For HgPt2Se3 (P-3m1), the share of Pt replaced by Au is sought at which a lattice parameter c of 5.5139 Å is obtained, with a tolerance of 0.0100 Å. All runs were carried out with MACE-MPA-0 in MACE 0.3.16. Only the settings 0, 8.33, 12.5 and 25 % could be sampled in the runs.

Starting at 25 %, the calculation yields 5.2321 Å.

A value that was too low was obtained at the extreme setting used first, so that only one side of the range was left to be searched. The calculation with 8.33 % gave 5.4030 Å.

Although the last step was in the correct direction, it was too small. A run at 0 %, further along, yields 5.5138 Å.

This result meets the target within the tolerance. The search was accordingly concluded, three runs having been made in all.